Locating the share of Ti replaced by Hf that gives Y4Ti3SnO14 (R-3m) a chosen density

Target: a density of 5.977 g/cm³ for Y4Ti3SnO14 (R-3m), within 0.100 g/cm³. The setting varied is share of Ti replaced by Hf, and each run uses r2SCAN in VASP. The choice of setting is confined to 0, 33.3, 66.7 and 100 %.

First run: 7.221 g/cm³ at 100 %.

An extreme setting was tried first and gave too high a value. The remaining options all lie on one side, so 33.3 % comes next: 5.969 g/cm³.

This is within the tolerance, so the search ends.